## Search for a target density among crystals that contain titanium

Among 11 crystals that contain titanium, one with a density of 10.708 g/cm³ within 0.200 g/cm³ is sought. Each candidate is calculated separately using PBE in VASP. Known values of mean atomic mass for each candidate are given in the table.

```
candidate    structure  mean atomic mass (u)
TiFeS2           P-3m1                    42
Ti6AlInN2       P4/mmm                    46
Ti2ZnNi         P4/mmm                    55
Zr6TiGeO16          C2                    38
Ti2WMoSe2S2       P3m1                    75
Ti2Cr2AlN3      P6_3mc                    34
TiTaMo2           P2/m                   105
ZrTiSi2O8           P3                    27
HfTi2C3          P-3m1                    52
Ti2Sn         P6_3/mmc                    71
TiTaAl2Ru4      P4/mmm                    86
```

Among crystals that contain titanium, a higher mean atomic mass has mostly gone together with a higher density in earlier results, and the choice was made accordingly. Ti2WMoSe2S2 is calculated first. Its density is 7.887 g/cm³. The result is too low, so a crystal with a higher mean atomic mass is chosen next: TiTaMo2, with 105 u. It gives 10.608 g/cm³. The search ends here, as this crystal fits the target. In total, two runs were made.